Finding the strain along [010] under uniaxial stress that gives MnFeCo5Pt (Pmmm) the density I want

Which strain along [010] under uniaxial stress brings the density of MnFeCo5Pt (Pmmm) to 10.48 g/cm³, within 0.01 g/cm³, can be answered with PBE calculations in VASP 6.6.1, and that is what was done here. The choice is restricted to -2, -1, 0, +1 and +2 %, since those are the only settings at which runs can be made.

The search begins at −2 %, which gives 10.52 g/cm³.

The value so far is too high, and since stretching a crystal usually lowers its density, the next setting to try is 0 %, which gives 10.44 g/cm³.

Drawing a straight line through the two most recent points puts the target near −1.0 %, so the next run is at −1 %, the closest setting available, and it yields 10.48 g/cm³.

The result is within the tolerance, which ends the search after three runs.